The uniaxial stress of TiAl6W (C2/m) depends on the strain along [100] under uniaxial stress. The setting at which it reaches −1.26 GPa, within 0.20 GPa, is located here by calculations with PBEsol in VASP. It should be understood that results can be obtained solely at -1, -0.5, +0.5 and +1 %.

The search begins at +1 %, where the value obtained is 2.39 GPa. The value obtained so far is too high. Since more stretching needs more tensile stress, the next run is made at +0.5 %, which gives 1.22 GPa. Drawing a straight line through the two most recent results, one expects the target at roughly −0.56 %. At −0.5 %, the nearest setting to this, the value is −1.26 GPa. It agrees with the target of −1.26 GPa within the tolerance, which concludes the search.